The aim is the biaxial strain in the (0001) plane at which HfTiNbN3 (P3m1) has a mean nearest-neighbour distance of 2.1817 Å (tolerance 0.0010 Å). Runs were done with PBE in VASP 6.6.1. There are no runs outside -2.4, -1.6, -0.8 and 0 %, so intermediate settings cannot be checked.

Starting at 0 % gives 2.1844 Å.

The value so far is too high. Since stretching a crystal usually moves its atoms apart, the next setting to try is -0.8 %, which gives 2.1782 Å. The search ends without a setting inside the tolerance. 2.1817 Å lies between the results of the neighbouring settings -0.8 % and 0 %. Of the two, 0 % is closer, with 2.1844 Å. Drawing a straight line between both results gives about -0.35 % at the target.